Which share of Ga replaced by In brings the density of Ga2SbP (P-4m2) to its target value

For Ga2SbP (P-4m2) we set out to find the share of Ga replaced by In at which its density reaches 5.145 g/cm³, within 0.010 g/cm³, by calculation with PBEsol in VASP 6.6.1. The calculations could only be carried out at 0, 25, 50, 75 and 100 %, so the answer has to be read from these settings.

Our starting point was 50 %, where the calculation gave 5.217 g/cm³. The result lay too high. To learn which way to move, we ran a second calculation at 0 %, giving 5.043 g/cm³. A linear estimate from the latest two points places the target at roughly 29 %, and the run at the nearest setting, 25 %, returned 5.144 g/cm³. The result matches the target of 5.145 g/cm³ within the tolerance, and with three runs made the search was finished.